**Candidates from films that contain phosphorus with a required ionisation energy**

The question here is which of 14 films that contain phosphorus has an ionisation energy of 5.040 eV, within 0.020 eV. The ionisation energy is calculated one candidate at a time with PBEsol in Quantum ESPRESSO 7.5.

Earlier calculations provide the band gap for every candidate, as summarised below.

```
candidate           crystal structure                     film  band gap (eV)
Al4InAs2P3(100)                  Imm2                    4.0 Å            1.8
Al4GaAsP4(010)                     Cm                    7.8 Å            1.2
Al2GaAsP2(010)                   Imm2                   17.6 Å            0.9
Cd2Si2AsP3(11-20)                   –   8 Å, As at the surface            0.5
Ga3As2P(100)                    I-4m2                    4.0 Å            1.5
AlGa4As4P(100)                  I-4m2                    8.0 Å            1.0
Hg2P3Cl(001)                     C2/c                    3.7 Å            1.9
Ga2In3As3P2(11-20)                R3m                    8.3 Å            1.1
AlGa3InP5(11-20)                  R3m                    3.9 Å            1.9
AlGaBP3(010)                     Imm2                    3.6 Å            1.2
Al5As2P3(110)                       –  10 Å, As at the surface            0.7
GaInP2(110)                     I-42d                    4.0 Å            1.8
MgZnPI(11-20)                    P3m1                    6.4 Å            1.6
Ga2AsP(11-20)                     R3m                    7.8 Å            1.0
```

Among films that contain phosphorus, a larger band gap has mostly gone together with a higher ionisation energy in earlier results. The search uses this as a guide.

The first candidate is Al2GaAsP2(010), and its ionisation energy comes out as 5.309 eV.

The result lies above the target. We therefore move to a smaller band gap and calculate Cd2Si2AsP3(11-20) (0.5 eV), which yields 5.042 eV.

Since this is within the tolerance of the target, no further crystals need to be examined.